The task is to find which of 12 crystals that contain oxygen has a longitudinal speed of sound of 5.84 km/s, within 0.20 km/s. The longitudinal speed of sound is calculated for one candidate at a time with PBEsol in the unnamed code. Values of the volume per atom, known from earlier calculations, are available for every candidate:

\begin{tabular}{lrr}
\hline
candidate & structure & volume per atom (Å³) \\
\hline
TaGaO4 & I4\_1/amd & 11.0 \\
NbAlO4 & Pbcn & 10.0 \\
Ca3MgO4 & P4/mmm & 12.7 \\
SrMgTi2O6 & Fm-3m & 11.4 \\
ZrTiAl4O10 & Amm2 & 10.6 \\
CuBiO2 & R-3m & 17.1 \\
SnSiO4 & C222\_1 & 16.3 \\
Ca2SiGeO6 & Fm-3m & 9.7 \\
Na2GeO2 & P2\_12\_12\_1 & 14.8 \\
LaMg2TaO6 & C2/m & 13.4 \\
Ca3GeO & Imma & 20.4 \\
TiO2 & Pbcn & 10.1 \\
\hline
\end{tabular}

In crystals that contain oxygen, the longitudinal speed of sound is mostly lower when the volume per atom is larger, as earlier results show. The search uses this trend to pick candidates. The first run, for TiO2, yields a longitudinal speed of sound of 8.84 km/s. To lower the result, the search moves to a larger volume per atom, choosing Na2GeO2 (14.8 Å³). Its result is 4.80 km/s. Linear estimate from the last two results: a volume per atom of about 13.6 Å³. Nearest candidate left: LaMg2TaO6, with 13.4 Å³, giving 5.75 km/s. The value meets the target 5.84 km/s within the tolerance, so this crystal is the result of the search.